At which biaxial strain in the (001) plane does the phonon-limited electron mobility at 300 K of ZnSe (zinc blende) reach 819.99 cm²/(V s), within 2.00 cm²/(V s)? Calculations with PBEsol in Quantum ESPRESSO answer this. Mobilities combine HSE06 bands (VASP) with GGA electron–phonon couplings (Quantum ESPRESSO). The available settings are -2.4, -1.6, -0.8 and 0 %. No others can be used.

First, a run at 0 %. It gives 792.51 cm²/(V s). The search started from an extreme setting. That run gave a value that was too low. All remaining settings therefore lie on one side. The next choice was -0.8 %, which gave 805.05 cm²/(V s). A linear estimate from the last two runs points to about -1.75 %. We run the closest setting, -1.6 %, and get 821.02 cm²/(V s). This meets the target of 819.99 cm²/(V s) within the tolerance. The search ends after three runs.